I search 10 sheets that contain selenium for a minimum direct gap of 1.17 eV, within 0.04 eV, calculating each candidate in turn with rev-vdW-DF2 in VASP 6.6.1.

I list below the known mean nearest-neighbour distance of the candidates, as obtained in earlier calculations.

| candidate | form | mean nearest-neighbour distance (Å) |
|---|---|---|
| Sb4Te4SeS | single layer | 2.910 |
| InGeSbSe4 | single layer | 2.739 |
| In2SeS | 2 layers | 2.577 |
| In6Se5S | 2 layers | 2.639 |
| W2Te3Se | 2 layers | 2.643 |
| Mg2Al2Se5 | single layer | 2.475 |
| SnBi2Te2Se2 | single layer | 2.969 |
| SnSb2Te2Se2 | single layer | 2.942 |
| GeSe | turned 180°, Ge over Ge | 2.565 |
| Ga2Se5 | single layer | 2.445 |

Earlier results for sheets that contain selenium show that those with a larger mean nearest-neighbour distance mostly have a smaller value of minimum direct gap. I use this to choose the next candidate.

I start with GeSe, which gives 1.47 eV. The result is above the target. Next is W2Te3Se, with a larger mean nearest-neighbour distance of 2.643 Å, which gives 1.06 eV. A linear estimate from the last two results gives a mean nearest-neighbour distance of roughly 2.622 Å. The closest remaining candidate is In6Se5S (2.639 Å), which yields 1.02 eV. The result for In6Se5S moved away from the target, against the rule of thumb, so the mean nearest-neighbour distance is not all that counts. I continue the search. Since the value is too low, the next candidate is In2SeS, whose mean nearest-neighbour distance is smaller (2.577 Å). Result: 1.17 eV. This crystal meets the target, and I end the search.